### Transverse strain of ZnSe (zinc blende) as a function of strain along [001] under uniaxial stress

The question is at which strain along [001] under uniaxial stress the transverse strain of ZnSe (zinc blende) reaches -0.84 %, within 0.10 %. We answer it with PET-OMat-S calculations in UPET. For this question, the choice is limited to -3, -1.5, +1.5 and +3 %, since those are the only settings at which runs are possible.

The first run, at +1.5 %, gives -0.52 %. The current value is too high, and a crystal that is stretched in one direction usually shrinks across it. This points to +3 % as the next setting. The run gives -1.03 %. The search ends without a match. Settings +1.5 % and +3 % are adjacent and bracket the target of -0.84 %, yet both miss the tolerance. Of the two, +3 % comes closest with -1.03 %. Interpolating linearly between them puts the target at roughly +2.4 %.